**Finding the biaxial strain in the (0001) plane that gives WMoTeS3 (P3m1) the wanted maximum zone-centre phonon frequency without LO shift**

The task here is to find the biaxial strain in the (0001) plane at which WMoTeS3 (P3m1) has a maximum zone-centre phonon frequency without LO shift of 444.9 cm⁻¹, allowing 1.0 cm⁻¹ either way. The calculations use PET-OMat-S+D3(BJ) in UPET 0.3.1. The settings at which I am able to carry out runs are -3, -1.5, 0, +1.5 and +3 %.

I start with a run at 0 % and obtain 448.9 cm⁻¹.
Since the result lies above the target and one run says nothing about the direction, I add a run at −1.5 %, which gives 454.4 cm⁻¹.
A straight line through the last two runs reaches the target at about +1.1 %. The nearest setting available is +1.5 %, which gives 442.2 cm⁻¹.
The search ends without a match. 0 % and +1.5 % are neighbouring settings whose results bracket 444.9 cm⁻¹, yet both miss the tolerance. I report +1.5 % as the closest, at 442.2 cm⁻¹, and a linear interpolation puts the target near +0.9 %.